Which of the crystals that contain silicon has the wanted band gap

The question is which of 11 crystals that contain silicon has a band gap of 7.4 eV, within 0.2 eV. I calculated the band gap with PBE0@PBE in GPAW, one candidate at a time. Structural relaxation was done separately, with LDA, before any of these values were calculated.

For each candidate, the mean atomic mass is already available:

\begin{tabular}{lr}
\hline
candidate & mean atomic mass (u) \\
\hline
ZrSiO4 (Cmmm) & 30.6 \\
ZrSiN2O (Cm) & 32.7 \\
CaZnSi2O6 (C2/c) & 25.8 \\
SiGeO4 (Pc) & 27.5 \\
Mg4SiGe3N8 (P1) & 28.5 \\
CaMgSi2O6 (C2/c) & 21.7 \\
Si3SnO8 (C2/m) & 27.6 \\
Si3Ge (P3m1) & 39.2 \\
ZrHfSi2O8 (I-4m2) & 37.8 \\
ZnGa2SiO6 (I4/m) & 32.9 \\
Ca4SiIBr3 (P-43m) & 61.7 \\
\hline
\end{tabular}

Earlier results for crystals that contain silicon show that a higher mean atomic mass mostly goes with a smaller band gap, so that's a useful guide for picking the next candidate.

The first calculation is for ZrSiO4. It gives 4.2 eV.

That's below the target. Next is CaMgSi2O6, whose mean atomic mass is lower at 21.7 u, and it gives 8.0 eV.

Drawing a straight line through the previous two points, the target should be near a mean atomic mass of 23.1 u. The nearest remaining candidate is CaZnSi2O6, at 25.8 u, which gives 7.2 eV.

This crystal fits 7.4 eV, which means the search is over after three runs.